This experiment determines, with MEAM in LAMMPS, the pressure at which Ti (hcp) has a density within 0.03 g/cm³ of 4.57 g/cm³. Only the settings 0, 4, 8, 12 and 16 GPa are available for the calculations.

The first run is made at 0 GPa and gives 4.51 g/cm³. The current result is too low. It is known that pressure raises the density, so the search moves to 8 GPa, where the value is 4.81 g/cm³. The target therefore lies between the results at 0 GPa and 8 GPa, so the next run is at 4 GPa, between the two. It gives 4.67 g/cm³. The target of 4.57 g/cm³ falls between the results for 0 GPa and 4 GPa, which are neighbouring settings, and no available setting lies between them. Both results miss the tolerance. The better of the two is 0 GPa, with 4.51 g/cm³, and a straight-line estimate puts the target at about 1.5 GPa.

All calculations performed are summarised in the following table, in chronological order.

| pressure (GPa) | density (g/cm³) |
|---|---|
| 0 | 4.51 |
| 8 | 4.81 |
| 4 | 4.67 |